Strain along [010] under uniaxial stress needed for a chosen uniaxial stress in VBiS4 (P2/m)

We look for the strain along [010] under uniaxial stress at which VBiS4 (P2/m) has a uniaxial stress of 0.8 GPa, within 0.2 GPa. The runs use PBE+D3(BJ) in VASP. The available settings are -1.5, -0.75, +0.75 and +1.5 %. No other settings can be run.

At -0.75 %, the first run gives -0.8 GPa. So far the result is too low. We know that more stretching needs more tensile stress. This points to +1.5 %, which gives 1.4 GPa. A straight line through the last two points gives about +0.89 %. The nearest available setting is +0.75 %. It yields 0.7 GPa. The result meets the tolerance. We stop here.